Question for this entry: at which biaxial strain in the (001) plane does the strain normal to the plane of GeC (rock salt) come to -1.35 % (within 0.30 %)? I answer it with r2SCAN runs in VASP 6.6.1. For this, I am restricted to runs at -3, -1.5, +1.5 and +3 %.

Starting at -3 %, I get 3.34 %.

The current value is too high, and a crystal that is stretched in a plane usually gets thinner across it. That points me to +1.5 %, which came out at -1.30 %. Close enough to -1.35 %. Search done.